**Search over share of Ge replaced by Sn for a target band gap of Si5Ge3 (Amm2)**

At which share of Ge replaced by Sn does the band gap of Si5Ge3 (Amm2) reach 0.332 eV, within 0.030 eV? Calculations with r2SCAN in VASP answer this. Runs are possible only at 0, 33.3, 66.7 and 100 %.

At 66.7 %, the first calculation gives 0.284 eV. This is below the target. To learn which way to go, a second run is made at 0 %. It gives 0.534 eV.

The target lies somewhere between the runs at 0 % and 66.7 %. Next comes a run at 33.3 %, which gives 0.351 eV. This lies within the tolerance. The search ends after three runs.